For ZnBeO2 (P3m1) I wanted the thickness of a film with (11-20) faces at which the ionisation energy reaches 6.124 eV, within 0.010 eV. I searched for it with PBE calculations in VASP. The settings are limited to 4.5, 5.9, 7.4 and 8.9 Å, so any run has to use one of them.

At 4.5 Å, the first run gave 6.186 eV. My first run used a setting at one end of the available range, and its value was already too high. That left only the settings on one side, so I ran 5.9 Å next, which gave 6.127 eV. Since this lies within the tolerance, no further runs were needed. The search took two runs in total.